### A target volume per atom among crystals of space group P4/mmm

The aim of this search is to find which of 9 crystals of space group P4/mmm has a volume per atom of 23.6 Å³, within 0.8 Å³. The volume per atom is calculated with PBE in VASP 6.6.1 for one candidate at a time. The known values of the mean atomic mass for the candidates are collected in the following table.

```
candidate  mean atomic mass (u)
ZrH2                      31.08
BAs2                      53.55
MgZrH4                    19.93
TiAl6Ni5                  41.94
Ca3Zr                     52.86
W3SiGe                   130.45
BaCaS2                    60.38
Be3CdS2                   33.93
NaCuH3                    17.91
```

Earlier results suggest a useful rule for crystals of space group P4/mmm: where the mean atomic mass is higher, the volume per atom is mostly larger as well. The search followed this rule in choosing candidates.

The first calculation is made for Be3CdS2 and gives 17.8 Å³.

Since the result lies below the target, the next candidate should have a higher mean atomic mass. This is BAs2, with 53.55 u, and its calculation gives 20.2 Å³.

The value falls short of the target, and the search therefore moves to a higher mean atomic mass. For BaCaS2, with a mean atomic mass of 60.38 u, the result is 29.2 Å³.

After three runs, the search stops here. The mean atomic mass of the wanted crystal should lie between 53.55 u and 60.38 u, as follows from the results gathered so far and from the rule used to guide the search. No untried candidate has a mean atomic mass in this range, and the nearest value found was 20.2 Å³ for BAs2.